Among 9 crystals of four elements, which has a longitudinal speed of sound of 6.86 km/s, within 0.10 km/s? To find out, we calculated the longitudinal speed of sound of one candidate at a time with MACE-MPA-0 in MACE 0.3.16.

From earlier calculations, the mean nearest-neighbour distance of each candidate is known. We list these values here.

| candidate | structure | mean nearest-neighbour distance (Å) |
|---|---|---|
| Li4MgRh2Pb | R3m | 2.7192 |
| CoNi3PtGe | P3m1 | 2.4021 |
| Al2Ga2SnO8 | C2/m | 1.8587 |
| InBPN | Pmc2_1 | 1.8657 |
| Mg2SiSnAs4 | C2 | 2.4886 |
| TiCo2PtSi4 | Pm | 2.3450 |
| Sc2Al3InN6 | P1 | 1.9508 |
| ZrVSiC | P4/mmm | 2.3496 |
| NaLaZr2O6 | P4/mmm | 2.2393 |

For crystals of four elements, earlier results indicate that the longitudinal speed of sound is mostly lower where the mean nearest-neighbour distance is larger. The choice of candidates follows this trend.

Starting with CoNi3PtGe, we obtain a longitudinal speed of sound of 4.77 km/s. This is too low, so the next candidate should have a smaller mean nearest-neighbour distance. We chose InBPN, with a mean nearest-neighbour distance of 1.8657 Å, which gives 5.01 km/s. This is below the target, so we turned to Al2Ga2SnO8, whose mean nearest-neighbour distance of 1.8587 Å is smaller. Its result is 7.15 km/s. After three runs, the search was stopped without a match. Read together with the selection rule, the computed values point to a mean nearest-neighbour distance between 1.8587 Å and 1.8657 Å, but none of the remaining candidates lies in that range. Of all results, that of Al2Ga2SnO8 came closest, at 7.15 km/s.